In this exercise, the formation energy of 13 crystals that contain magnesium is calculated candidate by candidate with PBEsol in VASP, until one is found at -0.75 eV/atom within 0.10 eV/atom. For each candidate, the volume per atom has already been calculated. The table gives these values.

```
candidate     structure  volume per atom (Å³)
Mg5TeSeS3           R3m                 25.17
Mg2Zn2TeSe3         R3m                 25.76
La2MgSiO6           R-3                 10.94
Mg8Cd2TeSeS8         Pm                 24.28
MgGaCd            I-4m2                 22.78
MgZn2S3           I-4m2                 20.31
MgCd3HgS5           R3m                 24.51
Mg3HgF8            C2/m                 12.19
MgZnTe2O8            P2                 11.15
MgZn4CdO6            R3                 12.50
MgSiAs2            R-3m                 18.68
Mg2Cd2Te3Se        Pmmm                 25.33
MgZnO2           Pmc2_1                 11.85
```

The choice is guided by a tendency seen in earlier results for crystals that contain magnesium: a larger volume per atom mostly goes with a higher formation energy.

The search starts at La2MgSiO6, whose calculated formation energy is -3.31 eV/atom. The value lies below the target, which points to a crystal with a larger volume per atom. For Mg2Zn2TeSe3, with 25.76 Å³, the result is -0.79 eV/atom. The value is within the tolerance of the target, and this crystal is the one sought.